## Matching a wanted density within crystals that contain silicon

Among 10 crystals that contain silicon, one is sought whose density is 4.919 g/cm³ within 0.090 g/cm³. Calculations with MS2 in GPAW 26.7.0 are run on one candidate after another. Already known for all candidates is the mean atomic mass, listed below.

\begin{tabular}{lrr}
\hline
candidate & structure & mean atomic mass (u) \\
\hline
SiGe2Sn & P-4m2 & 73 \\
SiGe & Pmma & 50 \\
SiC & P6\_3mc & 20 \\
SiO2 & P4\_12\_12 & 20 \\
SiSn & wurtzite & 73 \\
Si5Ge3C4 & Pm & 34 \\
Cs2SiF6 & Fm-3m & 45 \\
SnSiO4 & Cmmm & 35 \\
Ca3SiO & Pm-3m & 33 \\
Rb2SiF6 & Fm-3m & 35 \\
\hline
\end{tabular}

In earlier results for crystals that contain silicon, the density was mostly higher where the mean atomic mass was higher. This helps decide which candidate to try. The search opens with SiGe, whose density is 3.916 g/cm³. That is below the target. A crystal with a higher mean atomic mass should help, so SiGe2Sn (73 u) is next, giving 4.921 g/cm³. Found it after two runs. The search ends.